Ge3Sn (P2_1/m): biaxial strain in the (001) plane required for a given density

At which biaxial strain in the (001) plane does the density of Ge3Sn (P2_1/m) come to 5.49 g/cm³, within 0.01 g/cm³? This is determined by calculations with r2SCAN in GPAW. Calculations are restricted to the settings -0.8, 0, +0.8 and +1.6 %.

The first run, at 0 %, gives 5.43 g/cm³. Status: the value is too low. It is known that stretching a crystal usually lowers its density. Setting -0.8 % lies on the side this indicates, and its result is 5.49 g/cm³. The search ends here, since the result is close enough to the target. Total: two runs.